Screening crystals that contain lead for a target effective electron mass

Of 11 crystals that contain lead, the aim was to identify one with an effective electron mass of 0.61 mₑ, to within 0.02 mₑ. The effective electron mass was obtained with r2SCAN in VASP, candidate by candidate. Values of the band gap for all candidates came from earlier calculations and are shown below.

```
candidate,band gap (eV)
SrTi2PbO6 (Amm2),2.615
Zn2GePb2O8 (C2/m),0.775
CsPbIBr2 (Pmn2_1),3.110
Mg5PbSe3S3 (Cm),2.566
Cs2SnPbF6 (P4/mmm),2.232
Sr2HfPbO6 (I4/m),2.914
CdPbSe2 (I4/mcm),0.331
MgHg2PbTe4 (R3m),0.468
Pb2OF2 (P4_2/nmc),3.204
MgPb2TeSe2 (P-3m1),0.741
Cs3SnPb2I9 (P-3m1),1.258
```

Among crystals that contain lead, earlier results had shown that a larger band gap was mostly accompanied by a larger effective electron mass. I used this to choose the next candidate.

The search began with Zn2GePb2O8, which gave 0.20 mₑ.

Since the result was too low, the next candidate was chosen with a larger band gap. This was Cs2SnPbF6 (2.232 eV), which gave 0.40 mₑ.

The value fell short of the target, and CsPbIBr2, whose band gap of 3.110 eV was larger, was calculated next. It gave 0.70 mₑ.

A straight line through the last two results gave about 2.847 eV for the band gap at the target. The candidate left closest to this was Sr2HfPbO6, at 2.914 eV, and it gave 0.41 mₑ.

The search ended without a match. Based on the results and the rule that guided the search, the wanted crystal should have had a band gap between 2.914 eV and 3.110 eV, but none of the untried candidates fell in that range. The closest result was that of CsPbIBr2, at 0.70 mₑ.